# Search among crystals of space group Pm for a target volume per atom

The aim was to find, among 13 crystals of space group Pm, one whose volume per atom is 18.0 Å³ to within 0.8 Å³. I used PBE in VASP and calculated one candidate at a time. Below, each candidate is listed with its known mean atomic mass.

| candidate | mean atomic mass (u) |
|---|---|
| AlIn7N8 | 59 |
| InNiCuSb | 90 |
| SiGeSnN4 | 39 |
| Al2GaInSb4 | 91 |
| Li4Ta3NbGe4O20 | 40 |
| Sc2NbVSi4 | 43 |
| Al2GaBN4 | 24 |
| Al2Ga2As3N | 54 |
| Au3Pd3Sn2 | 143 |
| TaNb2CN2 | 68 |
| YAl3N4 | 28 |
| Si3GeC2 | 30 |
| MgCdHg2Te3S | 119 |

I relied on a trend seen in earlier results for crystals of space group Pm: where the mean atomic mass is higher, the volume per atom is mostly larger as well.

1. The first candidate is TaNb2CN2, and its volume per atom comes out as 11.8 Å³.
2. Too low, so I looked for a higher mean atomic mass and took Al2GaInSb4 (91 u). The result is 31.6 Å³.
3. Too high, so I looked for a lower mean atomic mass and took InNiCuSb (90 u). The result is 17.7 Å³.

This crystal meets the target of 18.0 Å³, and I ended the search here.